To find the pressure for which the band gap of W3MoSe8 (P-6m2) is 0.47 eV (within 0.02 eV), I ran a series of PBE+D3(BJ) calculations in GPAW. Only 0, 2, 4 and 8 GPa can be used as settings.

A first run at 0 GPa results in 0.80 eV. First run: an extreme setting, and the value is too high. There is nothing further out in that direction, so the search moves the other way. 4 GPa gives 0.60 eV. Drawing a straight line through the two most recent results puts the target at roughly 6.6 GPa. The nearest setting I can use is 8 GPa. It gives 0.46 eV. That is close enough to the target of 0.47 eV, and no further runs were needed.